One candidate at a time, the band gap of 13 crystals that contain germanium is calculated with HSE06 in PySCF until one comes to 3.19 eV, within 0.10 eV. Structure relaxation was done separately, with r2SCAN, before these calculations. The table below lists the mean atomic mass already known for each candidate.

```
candidate         structure  mean atomic mass (u)
ZnCu2GeS4             I-42m                  49.2
GeC                  P6_3mc                  42.3
Si3Ge5                   Cm                  55.9
SiGeO4                 Cmmm                  27.5
Ge3Te2Se              P-3m1                  92.0
Si3Ge                  P3m1                  39.2
BaGeO3     cubic perovskite                  51.6
SiGe            zinc blende                  50.4
TiGeO3     cubic perovskite                  33.7
Ca3GeO                Pm-3m                  41.8
SiGe3                P2_1/m                  61.5
SiGe                   Pmna                  50.4
CsGeBr3    cubic perovskite                  89.1
```

Among crystals that contain germanium, a higher mean atomic mass mostly goes with a smaller band gap, according to earlier results. The search uses this.

1. The search starts with Ge3Te2Se, which gives 0.53 eV.
2. Since the value is below the target, a candidate with a lower mean atomic mass follows: Si3Ge5, at 55.9 u. Result: 0.76 eV.
3. To bring the value up, SiGeO4 is taken next, with a lower mean atomic mass of 27.5 u. It gives 4.88 eV.
4. A linear estimate from the last two results gives a mean atomic mass of about 39.1 u. The closest remaining candidate is Si3Ge (39.2 u), which yields 0.99 eV.
5. The straight line through the last two results reaches the target at a mean atomic mass of about 32.6 u, and TiGeO3 (33.7 u) is closest among those left. It gives 3.18 eV.

The target value 3.19 eV is met by this crystal, and the search stops.